Calculations with PBEsol in GPAW determine at which thickness of a film with (11-20) faces the electron affinity of ZnHgTeSe (P3m1) comes to 4.33 eV within 0.02 eV. All calculations use structures that we first relax with r2SCAN. The available settings are limited to 6.5, 8.6, 10.8 and 12.9 Å.

The first run, at 12.9 Å, gives 4.60 eV.

The result at the extreme setting exceeds the target, which leaves settings on a single side. Of these, 8.6 Å is the next to run, and it returns 4.32 eV. This value is within the tolerance, which ends the search.